At what pressure does the change in volume per atom of La2H2C (I-4m2) reach -20.88 %, to within 0.80 %? This question is addressed here by calculations with PBEsol in SIESTA 5.4.2. The set of settings at which calculations were possible is limited to 2, 4, 6 and 8 GPa.

The first calculation, at 6 GPa, gives -16.18 %. The value lies above the target. To establish the direction in which to proceed, a second run is made at 4 GPa, with the result -11.05 %. A linear estimate from the last two runs places the target near 7.8 GPa. The closest setting that can be used is 8 GPa, and there the value is -21.12 %. With -21.12 % at 8 GPa, the target of -20.88 % is reached within the tolerance after three runs in total.